**Screening crystals that contain niobium for a given density of states near the Fermi level**

Question: which of 13 crystals that contain niobium has a density of states near the Fermi level of 0.29 states/eV per atom, within 0.05 states/eV per atom? The density of states near the Fermi level is calculated with PBEsol in ABINIT, one candidate at a time.

Earlier calculations give the volume per atom of each candidate:

```json
[
  {"candidate": "TaNbMoP3", "structure": "P-6", "volume per atom (Å³)": 15.071},
  {"candidate": "Nb3Si", "structure": "Pm-3n", "volume per atom (Å³)": 16.196},
  {"candidate": "TaNbMo2C2", "structure": "P3m1", "volume per atom (Å³)": 12.971},
  {"candidate": "NbGe", "structure": "P2_13", "volume per atom (Å³)": 16.593},
  {"candidate": "TaNb", "structure": "CsCl type", "volume per atom (Å³)": 17.621},
  {"candidate": "NbAlWC", "structure": "P6_3mc", "volume per atom (Å³)": 13.660},
  {"candidate": "Nb5C2N3", "structure": "P-6m2", "volume per atom (Å³)": 10.900},
  {"candidate": "HfNb3N4", "structure": "P-6m2", "volume per atom (Å³)": 10.657},
  {"candidate": "BaSrTiNbO6", "structure": "F-43m", "volume per atom (Å³)": 12.710},
  {"candidate": "TiNbN2", "structure": "P-3m1", "volume per atom (Å³)": 9.895},
  {"candidate": "Ta3Nb", "structure": "Cmmm", "volume per atom (Å³)": 17.654},
  {"candidate": "Ta3NbC4", "structure": "Cmmm", "volume per atom (Å³)": 10.972},
  {"candidate": "Nb6AlSb", "structure": "Pm-3", "volume per atom (Å³)": 17.520}
]
```

For crystals that contain niobium, volume per atom and density of states near the Fermi level mostly rise together: a larger volume per atom, a higher density of states near the Fermi level. This guides which candidate comes next. Run 1 is NbAlWC. Its density of states near the Fermi level comes out as 0.40 states/eV per atom. The result is above the target. TaNbMo2C2 has a smaller volume per atom (12.971 Å³) and is tried next. It gives 0.36 states/eV per atom. Linear estimate: a volume per atom of about 11.765 Å³. Nearest remaining candidate: Ta3NbC4, with 10.972 Å³. Result: 0.32 states/eV per atom. This crystal meets the target. Done.